Using HSEsol in VASP, we calculate the electron affinity of 11 films with (11-20) faces one by one until one reaches 1.58 eV within 0.10 eV. The structures come from a prior relaxation with PBEsol.

Previous calculations supply the band gap for each candidate, listed here.

```
candidate,crystal structure,film,band gap (eV)
Na4H2BrCl(11-20),–,"7 Å, Br at the surface",4.275
Cd2HgTe2Se(11-20),P3m1,4.5 Å,2.429
Al2CS(11-20),R3m,3.4 Å,2.621
GaIn2As3(11-20),P3m1,8.4 Å,1.596
SnPbSeS(11-20),R3m,6.3 Å,0.586
ScInN2(11-20),P3m1,7.1 Å,2.333
Hg2SeS(11-20),P3m1,6.4 Å,1.970
ZnHgSeS(11-20),P3m1,4.0 Å,3.059
YSc2Cu3O6(11-20),–,"10 Å, Y at the surface",2.894
GaAlSb2(11-20),R3m,6.5 Å,0.298
Zn3CdO4(11-20),P3m1,8.2 Å,2.406
```

The search draws on earlier results for films with (11-20) faces, in which the electron affinity is mostly smaller where the band gap is larger.

GaIn2As3(11-20) comes first and gives 3.81 eV.

Since the value lies above the target, we choose a larger band gap and calculate Na4H2BrCl(11-20) (4.275 eV), which gives 1.51 eV.

This crystal is the one the search looks for, so it ends here.